We look for the pressure that brings the lattice parameter a of ZrC (rock salt) to 4.6629 Å (tolerance 0.0030 Å), using PBEsol in the unnamed plane-wave code. Runs are possible only at 0, 2, 4 and 6 GPa.

The first run, at 0 GPa, gives 4.6691 Å. Because pressure usually shortens the lattice parameters, a value that is too high calls for a step toward 4 GPa. That run yields 4.6438 Å.

With the target between the values at 0 GPa and 4 GPa, the next setting is 2 GPa, between the two. It yields 4.6563 Å. The target, 4.6629 Å, falls between two neighbouring settings, 0 GPa and 2 GPa. Neither result lies within the tolerance, so no setting fits. 0 GPa comes nearest with 4.6691 Å. By linear interpolation, the target corresponds to about 1.0 GPa.